Target: a density of 8.48 g/cm³ for TiO2 (I4_1/amd), within 0.20 g/cm³. The share of Ti replaced by Hf is varied in PBEsol runs with VASP 6.6.1. Runs are possible only at 0, 25, 50, 75 and 100 %.

At 50 %, the first run gives 6.40 g/cm³. Too low. One run gives no direction, so the second is at 75 %, giving 7.48 g/cm³. A straight line through the two latest runs hits the target at about 98 %. At 100 %, the nearest available setting, the result is 8.47 g/cm³. This meets the target of 8.48 g/cm³ within tolerance, and no further runs are needed.